### Adjusting pressure to reach a specified density in Li3Sb (Fm-3m)

At which pressure does the density of Li3Sb (Fm-3m) reach 3.629 g/cm³, within 0.020 g/cm³? Calculations with PBEsol in Quantum ESPRESSO are used to find it. Calculations are limited to 0, 1.5, 3 and 4.5 GPa.

At 0 GPa, the result is 3.463 g/cm³.
The search moves to 3 GPa, because the value is too low and pressure raises the density. At 3 GPa the result is 3.746 g/cm³.
The last two results, joined by a straight line, reach the target at about 1.8 GPa. At 1.5 GPa, the nearest available setting, the result is 3.615 g/cm³.
The target of 3.629 g/cm³ is reached at 1.5 GPa, with 3.615 g/cm³, after three runs.

For reference, the runs described so far, in the order they were made:

```
pressure (GPa)  density (g/cm³)
0                         3.463
3                         3.746
1.5                       3.615
```